**SrTiO3 (cubic perovskite): finding the biaxial strain in the plane normal to [001] that gives the wanted energy above the undeformed crystal**

At what biaxial strain in the plane normal to [001] does SrTiO3 (cubic perovskite) get an energy above the undeformed crystal of 8 meV/atom, within 1 meV/atom? Calculations with PBE in the unnamed plane-wave code answer that. Settings other than +0.6, +1.2, +1.8, +2.4 and +3 % could not be run, so only those values are covered.

A first run at +3 % yields 22 meV/atom. So far the result is too high, and the energy rises as the crystal is deformed further. That points to +2.4 %, and running it gave 14 meV/atom. Still short of the target after a step the right way, so the run goes on to +1.8 %. It gives 8 meV/atom. That is within tolerance of the target, so the search stops here.

The full list of runs, kept in the order they were carried out, is below.

| strain (%) | energy above the undeformed crystal (meV/atom) |
|---|---|
| 3 | 22 |
| 2.4 | 14 |
| 1.8 | 8 |